This entry seeks a crystal with an ionisation energy of 6.7 eV, within 0.1 eV, among 12 films that contain sulfur. Each candidate is calculated in turn with r2SCAN, using GPAW 26.7.0. Values of the mean nearest-neighbour distance from earlier calculations are given for each candidate in the table below.

```
candidate       crystal structure    film  mean nearest-neighbour distance (Å)
ZnS(001)                 P4_2/mnm   7.6 Å                               2.2461
Na4SeS(101)                P4/mmm  15.3 Å                               2.8445
Li2S(110)            antifluorite  10.1 Å                               2.4247
CsLiS(11-20)             P6_3/mmc   6.4 Å                               2.6433
GeSnSeS(11-20)                R3m   4.0 Å                               2.5368
KCrS2(11-20)                 R-3m   5.4 Å                               2.5031
BaS(11-20)              NiAs type   4.4 Å                               2.9964
MgS(10-10)               wurtzite   3.5 Å                               2.3553
Ga2GeS(110)                 I-42d  15.8 Å                               2.4101
CdPbSeS(11-20)               P3m1   8.1 Å                               2.6241
BeS(10-10)               wurtzite   8.9 Å                               2.0427
GaCuS2(110)                 I-42d   9.4 Å                               2.2543
```

Earlier results for films that contain sulfur show that those with a larger mean nearest-neighbour distance mostly have a lower ionisation energy. This guides the choice of candidate.

1. CsLiS(11-20) is taken first. Its ionisation energy is 3.8 eV.
2. The result falls short of the target. The next candidate is therefore BeS(10-10), whose mean nearest-neighbour distance is smaller at 2.0427 Å, and it yields 6.7 eV.

This crystal meets the target within the tolerance and is the one sought, found after two runs.